This section determines the pressure at which TaNb2VN4 (Pmm2) attains a lattice parameter a of 2.883 Å, with a tolerance of 0.001 Å. All runs use r2SCAN in VASP 6.6.1. Calculations can be run only at the settings 0, 3, 6 and 9 GPa.

The first run, at 0 GPa, gives 2.909 Å. The value so far is too high. It is known that pressure usually shortens the lattice parameters. The next setting is therefore 6 GPa, on the side this points to. It gives 2.891 Å. The last two runs define a straight line. It meets the target at roughly 8.7 GPa, so the next run is at 9 GPa. The value is 2.883 Å. The tolerance is satisfied. The search therefore ends.